This section describes a search for the biaxial strain in the (0001) plane that brings the density of ReMo3S8 (P-6m2) to 5.99 g/cm³, with a tolerance of 0.01 g/cm³. All runs use PBE+D3(BJ) in GPAW. No setting other than -1, 0, +1 and +2 % can be used in a run.

The search is started at 0 %, where 5.90 g/cm³ is found. So far the result is too low. It is known that stretching a crystal usually lowers its density. The search is therefore moved to -1 %, and 5.99 g/cm³ is obtained. At -1 %, the calculated value of 5.99 g/cm³ is sufficiently close to the target, so no further runs are needed.